To find the thickness of a film with (100) faces that gives MnO2 (Pnma) a surface energy of 1.34 J/m² (within 0.01 J/m²), I ran a series of LDA calculations in the unnamed code. The set of settings is fixed at 4.5, 9, 13.6 and 18.1 Å, and runs outside that set are not possible.

At 18.1 Å the result is 1.37 J/m². The first run used a setting at one end of the range, and its value came out too high. That leaves only the settings on one side, so the next run uses 9 Å. It gives 1.34 J/m². That counts as a match for the target, and the search is finished after two runs.